This search covers 13 crystals that contain oxygen. It looks for a band gap of 2.082 eV, within 0.100 eV. Each run is a PBEsol calculation in the unnamed code for a single candidate.

The formation energy of each candidate is known from earlier calculations. The values are listed below.

```
candidate           formation energy (eV/atom)
SrTiAl2O6 (P4/mmm)                     -2.7029
Ba3GaO (Pm-3m)                         -1.1959
TiNb2VO8 (Cm)                          -2.6695
NaCrO2 (R-3m)                          -1.9145
In4PIO4 (C2/m)                         -0.9848
AlInO3 (R3c)                           -2.3197
YNbO4 (C2/c)                           -3.2509
Zn5Cd2GeO8 (P3m1)                      -1.2114
La3InO (Pm-3m)                         -1.4868
W2MoO9 (Cmmm)                          -2.0850
Ba2TaAsO6 (Fm-3m)                      -2.5657
ScNbO4 (I-4m2)                         -3.1263
TaHO3 (R-3c)                           -2.1040
```

Earlier results cover crystals that contain oxygen. Within this group, the band gap is mostly smaller when the formation energy is higher. This trend guides the next choice. The first candidate is W2MoO9. Its band gap comes out as 0.264 eV. Too low. The next pick is ScNbO4, whose formation energy is lower, at -3.1263 eV/atom. It gives 2.086 eV. This is the crystal looked for. The search concludes.